Finding the strain along [0001] under uniaxial stress that gives LaNi4Cu (P-6m2) a chosen mean nearest-neighbour distance

Here the task is to find the strain along [0001] under uniaxial stress that brings the mean nearest-neighbour distance of LaNi4Cu (P-6m2) to 2.544 Å, with a tolerance of 0.001 Å. The runs are done with CHGNet 0.3.0 in the chgnet package. I can only run the calculation at 0, +0.5, +1 and +1.5 %, so I will restrict the search to these settings.

To start, I take 0 % and get 2.529 Å. The current result is too low. I use the fact that stretching a crystal usually moves its atoms apart, so +0.5 % is the natural next step. It gives 2.534 Å. A straight line through the last two runs reaches the target at about +1.50 %. The nearest setting available is +1.5 %, which gives 2.544 Å. That meets the target 2.544 Å within the tolerance, and I stop.